The question here is at which pressure the volume per atom of ZnGe4S5 (I4/mmm) reaches 17.2 Å³, to within 0.1 Å³. We answer it with PBEsol calculations in VASP 6.6.1. The calculations can only be run at the following settings: 0, 2, 4 and 6 GPa.

To start, we try 0 GPa, which gives 18.5 Å³. The result so far is too high. Since pressure lowers the volume per atom, the next setting should lie on the side that corrects this, so we ran 2 GPa, which gave 18.0 Å³. Assuming the result changes linearly through the last two runs, the target lies at about 5.2 GPa. Using the nearest possible setting, 6 GPa, we obtain 17.1 Å³. That is close enough to the target of 17.2 Å³, and no further runs were needed. In total the search took three runs.